### Candidates from crystals of space group Cmmm with a required degree of spin polarisation near the Fermi level

Among 14 crystals of space group Cmmm, one with a degree of spin polarisation near the Fermi level of 30.03 % (tolerance 3.00 %) is sought. Candidates are calculated one after the other with PBEsol in VASP 6.6.1. The table below gives the mean nearest-neighbour distance of the candidates, as obtained in earlier calculations.

| candidate | mean nearest-neighbour distance (Å) |
|---|---|
| Al4CoPtIr2 | 2.5330 |
| MnIr5 | 2.6640 |
| NbVO4 | 1.9719 |
| MnCrO4 | 1.8757 |
| YCoNi4 | 2.4456 |
| FeNi7 | 2.4531 |
| AlInFe4B4 | 2.0182 |
| CrPt5 | 2.6968 |
| NbCrSe4 | 2.4578 |
| Ti3CrC2N2 | 2.0871 |
| TiMnGa2 | 2.6372 |
| MnPt7 | 2.7146 |
| Fe5Co4Ni | 2.4152 |
| Fe2Ni2Pt3Rh | 2.6054 |

For crystals of space group Cmmm, previous results indicate that the degree of spin polarisation near the Fermi level is mostly lower where the mean nearest-neighbour distance is larger. This trend is used to choose candidates.

For NbVO4, the first crystal calculated, the result is 82.51 %.

Since the value is too high, the next candidate is Al4CoPtIr2, with a larger mean nearest-neighbour distance of 2.5330 Å. Its result is 1.92 %.

A straight line through the last two results places the target at a mean nearest-neighbour distance of about 2.3373 Å. The closest remaining candidate is Fe5Co4Ni (2.4152 Å), which gives 70.62 %.

From a linear estimate through the last two results, the target lies near a mean nearest-neighbour distance of 2.4848 Å. The closest remaining candidate is NbCrSe4, at 2.4578 Å, which gives 28.95 %.

This is the crystal that was looked for, so the search ends here.